Picking one of the crystals that contain tin by its formation energy

I looked for a crystal among 13 crystals that contain tin whose formation energy is −2.046 eV/atom to within 0.100 eV/atom, computing one at a time with PBEsol in GPAW. The mean atomic mass is already known for each candidate:

```
candidate   structure  mean atomic mass (u)
Mg4ZrSnO8        P2/m                    31
GaAu4Sn            R3                   163
HfSnSO           P3m1                    86
CsRbSn2I6      P4/mmm                   122
V6NiSn           Pm-3                    60
AgSn2          I4/mmm                   115
Ag3Sn            Pmmn                   111
LiMgPdSn        P-42m                    64
BaTi2SnO6        Imm2                    45
HfZnCdSnO6         R3                    57
Cu6SnPb          Pmm2                    88
Cu5Pd4Sn3        P3m1                    92
HfSnO4       P2_12_12                    60
```

Earlier results for crystals that contain tin show that a higher mean atomic mass mostly goes with a higher formation energy, which guides the choice here.

1. The first candidate is Ag3Sn, with a formation energy of −0.051 eV/atom.
2. Too high. A lower mean atomic mass should help, so BaTi2SnO6 (45 u) comes next and yields −2.755 eV/atom.
3. Too low. A higher mean atomic mass should help, so the next candidate is LiMgPdSn, with a mean atomic mass of 64 u. It gives −0.558 eV/atom.
4. Linear estimate: the target sits at a mean atomic mass near 51 u. Of the remaining candidates, HfZnCdSnO6 (57 u) is closest, giving −2.056 eV/atom.

So this one matches −2.046 eV/atom, and the search ends here.